The aim is to find the pressure at which the lattice parameter c of CrInFeCu (P4mm) reaches 5.7067 Å, within 0.0030 Å. This is determined by calculations with SevenNet-l3i5 in SevenNet. Runs can be performed at 0, 2, 4 and 8 GPa, and at no other setting.

At 2 GPa, the first run yields 5.6948 Å. It is known that pressure usually shortens the lattice parameters. As the value was too low, the search moved to 0 GPa, and the result was 5.7083 Å. This lies within the tolerance of the target value, and the search ends here.